**Finding a target minimum direct gap among crystals of space group P6_3mc**

Target minimum direct gap: 0.821 eV, within 0.100 eV. Candidates: 14 crystals of space group P6_3mc. Calculated one by one, LDA, Quantum ESPRESSO 7.5. Before these runs, all structures were relaxed with PBEsol.

Table of candidates with their known mean atomic mass:

```
candidate	mean atomic mass (u)
SiPb6O8	93.29
SiCO4	17.35
TiSiC2	24.99
CdS	72.23
HfSiC2	57.65
SiC	20.05
SiSn6O8	57.89
BaNiO3	48.80
ZnS	48.72
TiSiO4	23.32
Zn3SeS2	56.54
ZrSiC2	35.83
SnSiO4	35.13
SiGeO4	27.45
```

Among crystals of space group P6_3mc, earlier results link a higher mean atomic mass to a smaller minimum direct gap in most cases. The choice follows this.

First calculation, Zn3SeS2: 1.428 eV. Too high. Next comes CdS, whose mean atomic mass is higher at 72.23 u. Its result is 0.849 eV. This crystal is the one we wanted. Search done after two runs.